## Identification of a crystal with a given Young's modulus from among crystals that contain bismuth

Using LDA in SIESTA, the Young's modulus is calculated for one candidate after another, in order to find which of 12 crystals that contain bismuth reaches 43.4 GPa within 2.0 GPa. The table below lists the formation energy of each candidate, as obtained in earlier calculations.

| candidate | structure | formation energy (eV/atom) |
|---|---|---|
| InCdBiTe | R3m | −0.08 |
| Ge2Bi2Se5 | P-3m1 | −0.34 |
| Bi2Se3 | R-3m | −0.42 |
| Y3BiCl12 | Im-3m | −2.13 |
| LiBiO3 | R3c | −1.54 |
| Tl2BiSb | P4/mmm | 0.03 |
| BiSbTe3 | P2/m | −0.17 |
| Bi2Te2Se | R-3m | −0.30 |
| SiPbBiSb | R3m | 0.24 |
| AlGaBiP | Pmm2 | −0.11 |
| Li12Bi3Sb | Pm-3m | −0.64 |
| In2BiP | P-4m2 | 0.00 |

Among crystals that contain bismuth, the Young's modulus has in earlier results mostly fallen as the formation energy rises, and the search is guided accordingly.

The first candidate is BiSbTe3, whose Young's modulus comes out as 65.8 GPa. As the value exceeds the target, the next candidate should have a higher formation energy. This is SiPbBiSb, at 0.24 eV/atom, which gives 40.3 GPa. The last two results suggest, by a linear estimate, a formation energy of about 0.19 eV/atom. Tl2BiSb is closest among those left, at 0.03 eV/atom. It yields 41.2 GPa. The result lies below the target. The next choice is therefore InCdBiTe, whose formation energy of −0.08 eV/atom is lower. Its result is 43.0 GPa. This crystal is therefore the one sought, and the search ends.